The question is which biaxial strain in the (001) plane gives GaAlN2 (P4/mmm) an in-plane stress of -4.92 GPa, with a tolerance of 0.90 GPa. Runs with PET-OMat-S in UPET settle it. The calculations cover only the settings -2.4, -1.2, +1.2 and +2.4 %.

The first run, at +2.4 %, gives 7.43 GPa. So far the value is too high. Given that more stretching needs more tensile stress, the search turns to -1.2 %, where the calculation yields -4.66 GPa. Here the result reaches the target of -4.92 GPa within the tolerance, and the search ends.